Among 12 crystals that contain sulfur, which one comes to a formation energy of -0.79 eV/atom, within 0.04 eV/atom? To find out, PBEsol calculations are run in VASP, one crystal at a time.

The mean atomic mass of each candidate is already known and is listed below.

```
candidate           mean atomic mass (u)
Pb4TeSe2S (I4/mmm)                 143.3
BaAg2S2 (I4/mmm)                    83.4
Pb5TeS4 (I4/m)                     129.2
RbNaS3 (Cmc2_1)                     40.9
W2MoS3O6 (Cmmm)                     54.7
Ni4WMo3S16 (C2)                     50.8
Na6AsPSe4S4 (P1)                    43.0
Ge4Te3S (R3m)                       88.2
ZnS (NiAs type)                     48.7
In2CuPS2 (I-4m2)                    64.7
SrCa4S5 (R-3m)                      40.8
In2CS (R-3m)                        68.4
```

The choice is guided by a trend seen earlier for crystals that contain sulfur. Those with a higher mean atomic mass mostly show a higher formation energy. For Ni4WMo3S16, the first candidate, the result is -0.45 eV/atom. The result is too high. We move to a crystal with a lower mean atomic mass, SrCa4S5 (40.8 u), which gives -2.20 eV/atom. A straight line through the last two results puts the target at a mean atomic mass of about 48.9 u. Of the crystals left, ZnS comes nearest, at 48.7 u, and gives -0.52 eV/atom. The linear estimate from the last two results is a mean atomic mass of about 47.4 u. The closest remaining candidate is Na6AsPSe4S4 (43.0 u). It gives -0.77 eV/atom. This crystal is the one that was looked for, so the search stops here.